## Finding the biaxial strain in the (001) plane that gives SrYCo4C4 (F222) a desired density

Calculations with PBEsol in VASP 6.6.1 are used to determine the biaxial strain in the (001) plane at which SrYCo4C4 (F222) reaches a density of 6.876 g/cm³, allowing a deviation of 0.009 g/cm³. Calculations are available only at -3, -2, -1 and 0 %, so the answer can be given only in terms of these settings.

A first calculation at 0 % gives a value of 6.814 g/cm³. It is established that stretching a crystal usually lowers its density. As the value found up to this point is too low, the search continued at -2 %, where the calculation gave 6.944 g/cm³. From a straight line through the last two results, the target should be reached at about -1.0 %, and the run at the nearest available setting, -1 %, yields 6.880 g/cm³. Since this agrees with the target of 6.876 g/cm³ within the tolerance, no further runs are needed.